The question is which of 10 crystals of space group Cc that contain oxygen has a minimum direct gap of 2.161 eV, within 0.080 eV. I calculated the minimum direct gap for one candidate at a time, with PBEsol in GPAW 26.7.0. The mean nearest-neighbour distance of every candidate is already known from earlier calculations. I have listed them below.

```
candidate,mean nearest-neighbour distance (Å)
HfGeN2O,1.8384
SiGeO4,1.6502
Na4SnO3,2.1709
TiSnO4,1.8263
AlInO3,1.8335
SnSiO4,1.6847
Na4PbO3,2.2203
HfSnO4,1.9277
WSnO5,1.8679
Na4GeO3,2.0789
```

I went by a trend seen in earlier results for crystals of space group Cc that contain oxygen. Those with a larger mean nearest-neighbour distance mostly have a smaller minimum direct gap.

1. The first candidate is Na4SnO3. Its minimum direct gap comes out as 1.983 eV.
2. That is too low. So the next candidate has a smaller mean nearest-neighbour distance: HfSnO4, at 1.9277 Å. It gives 3.834 eV.
3. Too high, so I picked Na4GeO3, whose mean nearest-neighbour distance is larger at 2.0789 Å. Its result is 2.125 eV.

This is the one. The search among the crystals stops here.